Using LDA in CP2K 2026.2, we searched for the share of In replaced by Ga that brings the volume per atom of InP (zinc blende) to 22.3 Å³, with a tolerance of 0.3 Å³. Only the settings 0, 25, 50, 75 and 100 % were available for runs, and no values between them have been computed.

Our starting point was 75 %, where the calculation gave 20.9 Å³.

That was lower than wanted, but one run could not show which way to go, so we probed at 25 % as well and found 23.5 Å³.

Following a straight line through the previous two results, we expected to meet the target at about 48 %. The closest available setting, 50 %, gave 22.2 Å³.

Since this is within the tolerance, the search was complete.